**Picking a crystal by its band gap from crystals of three elements**

Which of 11 crystals of three elements has a band gap of 1.822 eV, within 0.050 eV? I calculate the band gap with r2SCAN+rVV10 in the unnamed plane-wave code, one candidate at a time. For the structures themselves I relied on a prior relaxation with HSE06. The mean atomic mass is known for all candidates. The table below shows it.

```json
[
  {"candidate": "Y2NiO4 (I4/mmm)", "mean atomic mass (u)": 43},
  {"candidate": "SnPb6Te7 (R-3m)", "mean atomic mass (u)": 161},
  {"candidate": "La2NiO4 (I4/mmm)", "mean atomic mass (u)": 57},
  {"candidate": "BiFeO3 (R3c)", "mean atomic mass (u)": 63},
  {"candidate": "NiWO4 (P2/c)", "mean atomic mass (u)": 51},
  {"candidate": "SnPb6Se7 (R-3m)", "mean atomic mass (u)": 137},
  {"candidate": "CoAs2O6 (P-31m)", "mean atomic mass (u)": 34},
  {"candidate": "Lu2NiO4 (I4/mmm)", "mean atomic mass (u)": 68},
  {"candidate": "SnPb3O6 (R-3)", "mean atomic mass (u)": 84},
  {"candidate": "NiMoO4 (Cmcm)", "mean atomic mass (u)": 36},
  {"candidate": "Ga2GeTe (I-42d)", "mean atomic mass (u)": 85}
]
```

In earlier results for crystals of three elements, the mean atomic mass and the band gap mostly move in opposite directions: a higher mean atomic mass usually means a smaller band gap. I let this guide the search.

For NiMoO4, the first candidate, I get a band gap of 2.363 eV. The result is above the target. I therefore choose Lu2NiO4, with a higher mean atomic mass of 68 u, and get 1.360 eV. A straight line through the last two results puts the target at a mean atomic mass of about 53 u. Of the candidates left, NiWO4 comes nearest (51 u), and it gives 1.804 eV. This is the crystal I was looking for, so the search ends after three runs.